Among 8 crystals that contain selenium, I looked for one with a minimum direct gap of 1.78 eV, give or take 0.05 eV. Each candidate was calculated separately with vdW-DF3-opt2 in Quantum ESPRESSO 7.5.

These are the formation energy values from earlier calculations, one per candidate:

| candidate | structure | formation energy (eV/atom) |
|---|---|---|
| MgSc2Se4 | R-3m | −1.373 |
| LiGaSeS | I2_12_12_1 | −1.015 |
| Pb3Te2Se | P-3m1 | −0.449 |
| Ge3Te2Se | P3m1 | −0.157 |
| LiInSeS | I2_12_12_1 | −0.955 |
| MgAl2Se4 | R-3m | −0.982 |
| Zn2AlAgSe4 | I-42m | −0.665 |
| GeBi2Se4 | R3m | −0.312 |

Among crystals that contain selenium, the earlier data show formation energy and minimum direct gap mostly moving in opposite directions: a higher formation energy usually means a smaller minimum direct gap. The choice of candidates follows that. First up: MgSc2Se4, with a minimum direct gap of 1.85 eV. That's too high, so next is a crystal with a higher formation energy: LiGaSeS, at −1.015 eV/atom. It gives 2.40 eV. LiGaSeS went in the opposite direction to what the formation energy suggested, so the formation energy is only a rough guide. Since the result is above the target, I picked a crystal with a higher formation energy, Zn2AlAgSe4 with −0.665 eV/atom, and got 1.05 eV. From the last two results, a linear estimate gives a formation energy of about −0.854 eV/atom. Of the remaining crystals, LiInSeS is nearest with −0.955 eV/atom. Its result is 1.76 eV. This crystal fits 1.78 eV, which means the search is over after four runs.